There are 8 films with (010) faces to choose from. We look for one with a density of states near the Fermi level of 0.378 states/eV per atom, within 0.020 states/eV per atom. The density of states near the Fermi level is calculated with PBE in VASP, one candidate at a time.

The table below lists the mean nearest-neighbour distance of each candidate from earlier calculations.

```
candidate        crystal structure                     film  mean nearest-neighbour distance (Å)
NbW2Mo3(010)                  Cmm2                    9.0 Å                                2.697
CoNi2PtSi4(010)                  –  12 Å, Co at the surface                                2.282
HfTiGe2(010)                  Amm2                    7.6 Å                                2.687
ZrHfSi2(010)                Pmc2_1                   15.9 Å                                2.582
PdPtGe2(010)                Pmc2_1                    6.3 Å                                2.477
Ba2InBi(010)                  Amm2                   10.6 Å                                3.360
VWO4(010)                     Cmmm                   13.7 Å                                1.951
Ti5C2N3(010)                  Immm                    6.4 Å                                2.081
```

The choice is guided by earlier results for films with (010) faces. In those, the mean nearest-neighbour distance and the density of states near the Fermi level mostly increase together. A larger mean nearest-neighbour distance therefore points to a higher density of states near the Fermi level.

1. The first calculation is for HfTiGe2(010). It gives 0.789 states/eV per atom.
2. The result is above the target. The next candidate should have a smaller mean nearest-neighbour distance. We take Ti5C2N3(010), whose mean nearest-neighbour distance is 2.081 Å. It gives 0.340 states/eV per atom.
3. Draw a straight line through the last two points. It meets the target at a mean nearest-neighbour distance of about 2.132 Å. We take CoNi2PtSi4(010), with 2.282 Å, which gives 0.468 states/eV per atom.

The search ends here without a match. Based on the results so far and the rule that guided the search, the wanted crystal should have a mean nearest-neighbour distance between 2.081 Å and 2.282 Å. None of the untried candidates has a mean nearest-neighbour distance in that range. The closest result was that of Ti5C2N3(010), with 0.340 states/eV per atom. The search took three runs in total.